# Ba2TiPbO6 (Amm2): finding the shear strain between [001] and [010] that gives the wanted mean nearest-neighbour distance

We want the shear strain between [001] and [010] that brings the mean nearest-neighbour distance of Ba2TiPbO6 (Amm2) to 2.122 Å, give or take 0.001 Å. Calculations with PBEsol, run in VASP, are used to find it. Only 0, +2.25, +4.5 and +6.75 % are on offer as run settings.

We begin at 0 %, which gives 2.128 Å.
As the opening run used the end-most setting and the result was too high, the search can only go one way from here. +2.25 % gave 2.125 Å.
By a linear estimate the target sits at about +4.5 %, so the next run is at the nearest available setting, +4.5 %. Result: 2.121 Å.
That is within the tolerance of the target, so the search stops here after three runs.